A survey of crystals that contain iodine for a prescribed elastic constant C12

Among 10 crystals that contain iodine, a crystal is sought with an elastic constant C12 of 20.73 GPa, within a tolerance of 1.00 GPa. The elastic constant C12 of each candidate is calculated in turn with PET-OMAD-S, using UPET 0.3.1.

The table below lists the formation energy of each candidate, taken from earlier calculations.

```
candidate          structure  formation energy (eV/atom)
Na6CdI8                Fm-3m                     -1.2419
CsCaIBr2              P4/mmm                     -1.9777
LiAlPI                   R3m                     -0.1732
Na3LiI4                P-43m                     -1.3023
KAu3IN                  P3m1                      0.1411
SrLi4Se2I2            P4/mmm                     -1.3703
LiI                rock salt                     -1.3402
RbSnI3      cubic perovskite                     -1.0113
Hg2AsI                   R3m                     -0.1104
Sn2SbI                 P-6m2                     -0.2007
```

For crystals that contain iodine, earlier results suggest that a higher formation energy usually accompanies a higher elastic constant C12, and the candidates are chosen with this in mind.

Na3LiI4 is calculated first and gives 9.96 GPa.

This result is too low, so a crystal with a higher formation energy is taken next: Sn2SbI, with a formation energy of -0.2007 eV/atom. It gives 21.09 GPa.

The result matches the target of 20.73 GPa, so this crystal is the one sought.